### Selecting from crystals that contain hafnium by their band gaps

The search concerns 11 crystals that contain hafnium, and the goal is a band gap of 2.03 eV, within 0.20 eV. With WC in SIESTA, the candidates are calculated one at a time. Each candidate has a mean nearest-neighbour distance known from earlier calculations. These values appear in the following table.

```
candidate   structure  mean nearest-neighbour distance (Å)
HfTiW2Mo2        Imm2                                2.783
HfSiO4       I4_1/amd                                1.714
HfTi3S8          Cmmm                                2.369
HfSe2          P2_1/c                                2.655
HfNb2N3          P2/m                                2.202
Ba2ZrHfO6       Fm-3m                                2.255
HfZnO3            R-3                                2.027
Hf2AlC           Imm2                                2.262
ZrHfTi2O8          Pm                                1.895
HfVMn            Imma                                2.620
SrZrHfPbO6      F-43m                                2.231
```

Among crystals that contain hafnium, a larger mean nearest-neighbour distance has mostly gone together with a smaller band gap in earlier results, and the search makes use of this.

The search starts with HfZnO3. Its band gap is 4.05 eV. The result lies above the target. The next candidate therefore has a larger mean nearest-neighbour distance, namely HfTi3S8 at 2.369 Å, and gives 0.00 eV. A linear estimate from the two latest results places the target near a mean nearest-neighbour distance of 2.198 Å. Among the remaining candidates, HfNb2N3 (2.202 Å) is closest, and its result is 0.00 eV. No further candidate remains whose mean nearest-neighbour distance lies between 2.027 Å and 2.202 Å, the range in which the results so far and the rule of the search locate a crystal with 2.03 eV. The best approach to it was made by HfZnO3, at 4.05 eV, and the search is concluded.